**Determination of the strain along [0001] under uniaxial stress that sets the volume per atom of SiC (R3m)**

For SiC (R3m), the strain along [0001] under uniaxial stress is varied until the volume per atom equals 9.90 Å³ within 0.01 Å³. Each run uses Tersoff in LAMMPS 22 Jul 2025. Only the settings -0.75, 0, +0.75 and +1.5 % are accessible to the calculations.

Run 1 is made at 0 %. Result: 9.80 Å³. The current value is too low. Since stretching a crystal usually gives it more volume, the next run moves to +1.5 %, which gives 9.90 Å³. This meets the target of 9.90 Å³: at +1.5 % the value is 9.90 Å³. The search took two runs.